Calculations with PBEsol in Quantum ESPRESSO were used to determine at which biaxial strain in its plane the minimum direct gap of MoSe2 (single layer) comes to 1.388 eV, within 0.010 eV. Runs are available at 0, +1, +2 and +3 % and at no other settings, which means the setting in question can only be one of these.

The initial run is made at 0 % and gives 1.592 eV. With the first run placed at an extreme setting and its result too high, the remaining choices all lay on one side of it. The search therefore continued with +2 %, and the result there was 1.388 eV. That is close enough to 1.388 eV to fall within the tolerance, and no further runs were needed.